### Selection of a crystal with a target minimum optical phonon frequency from crystals of space group C2/m that contain nickel

This section describes a search among 9 crystals of space group C2/m that contain nickel for a minimum optical phonon frequency of 118.3 cm⁻¹, with a tolerance of 3.0 cm⁻¹. Calculations are performed with SevenNet-l3i5 in SevenNet, one candidate at a time. For each candidate, the mean nearest-neighbour distance obtained in earlier calculations is shown below.

```
candidate   mean nearest-neighbour distance (Å)
Ni2Cu3                                   2.4972
CoNiAu2Sn4                               2.6411
LuYNi4Si4                                2.4358
Ni2Cu2Ru                                 2.5035
SrZrNi4P4                                2.3606
CoNi2Pt3                                 2.6064
Ni3Bi4                                   2.7374
Ni3Pd2                                   2.5183
NiCuPd2Sn4                               2.6144
```

For crystals of space group C2/m that contain nickel, it is known from earlier results that a larger mean nearest-neighbour distance is mostly accompanied by a lower minimum optical phonon frequency. This trend is used to select the next candidate.

For Ni2Cu2Ru, the first candidate, the calculated minimum optical phonon frequency is 136.4 cm⁻¹.

The last result exceeds the target. A candidate with a larger mean nearest-neighbour distance is therefore calculated: CoNi2Pt3 (2.6064 Å), which yields 80.4 cm⁻¹.

From the last two results, a linear estimate points to a mean nearest-neighbour distance of roughly 2.5368 Å. Among those left, Ni3Pd2 is closest with 2.5183 Å. It returns 104.8 cm⁻¹.

The search was ended at this stage. According to the guiding rule and the values computed so far, a mean nearest-neighbour distance between 2.5035 Å and 2.5183 Å would be required. None of the untried candidates has a mean nearest-neighbour distance in that range. The closest value, 104.8 cm⁻¹, was obtained for Ni3Pd2.